This section seeks the strain along [110] under uniaxial stress that brings the density of W (Pm-3n) to 18.88 g/cm³, within 0.01 g/cm³. The calculations are done with r2SCAN in VASP. Within this work, runs are possible at -1.5, -1, -0.5 and 0 % and at no other settings.

A first run is made at -1 % and gives 18.91 g/cm³.

It is known that stretching a crystal usually lowers its density. With the present value too high, the next run therefore uses 0 %, which yields 18.85 g/cm³.

The last two runs, joined by a straight line, place the target at about -0.50 %. At -0.5 %, the nearest setting to that, the result is 18.88 g/cm³.

This is within the tolerance, so the search ends here.